## Dependence of the band gap of ZnS (zinc blende) on volume per atom

For ZnS (zinc blende), the volume per atom is varied until the band gap is within 0.03 eV of 3.54 eV. All runs use B3LYP in VASP. Calculations are available only at 18.543, 18.938, 19.332, 19.727, 20.164, 20.516 and 20.91 Å³.

The first run, at 18.938 Å³, gives 3.87 eV.

The result is too high. A second point at 20.164 Å³ is needed to establish the direction. It gives 3.52 eV.

This value meets the target within the tolerance, and the search is finished after two runs.

The interpolated setting for exactly 3.54 eV is about 20.094 Å³.